The task is to find, among 11 films with (11-20) faces, a crystal whose ionisation energy is 4.98 eV to within 0.06 eV. I run PBEsol calculations in Quantum ESPRESSO 7.5 for one candidate after another. Earlier calculations give the band gap of each candidate, listed in the table below.

| candidate | crystal structure | film | band gap (eV) |
|---|---|---|---|
| GaIn2P3(11-20) | P3m1 | 10.1 Å | 1.00 |
| CaAlInO4(11-20) | R3m | 8.5 Å | 1.97 |
| MgZnTe2(11-20) | R3m | 8.8 Å | 2.09 |
| Al4C3(11-20) | R-3m | 8.3 Å | 0.97 |
| SnPb4Te3S2(11-20) | R-3m | 8.8 Å | 0.89 |
| Ca2SbBr(11-20) | P-6m2 | 5.3 Å | 1.48 |
| GeS(11-20) | R3m | 5.6 Å | 0.60 |
| Al2Ga2InSb5(11-20) | R3m | 4.4 Å | 1.15 |
| Na2TaNbO6(11-20) | R-3 | 5.5 Å | 3.47 |
| MgZn2CdS4(11-20) | R3m | 5.9 Å | 2.43 |
| CdHgS2(11-20) | P3m1 | 8.3 Å | 1.33 |

For films with (11-20) faces, earlier results suggest that the ionisation energy is mostly higher where the band gap is larger. I let this guide the search. First I calculate GeS(11-20), which gives 4.73 eV. Too low, so the next candidate should have a larger band gap. I pick Al4C3(11-20), with 0.97 eV, which gives 4.83 eV. Fitting a straight line through the two latest results, I estimate a band gap of about 1.53 eV. No remaining crystal is closer than Ca2SbBr(11-20), with 1.48 eV, which gives 4.26 eV. With Ca2SbBr(11-20) the value moved the wrong way, which shows that the band gap is not the only thing that matters. The search goes on. Since the value is too low, I choose a crystal with a larger band gap, namely MgZn2CdS4(11-20) at 2.43 eV. Its result is 6.04 eV. The linear estimate from the last two results is a band gap of about 1.86 eV. Among the remaining crystals, CaAlInO4(11-20) with 1.97 eV is nearest, and its result is 4.96 eV. This is the crystal I was looking for, so the search ends here.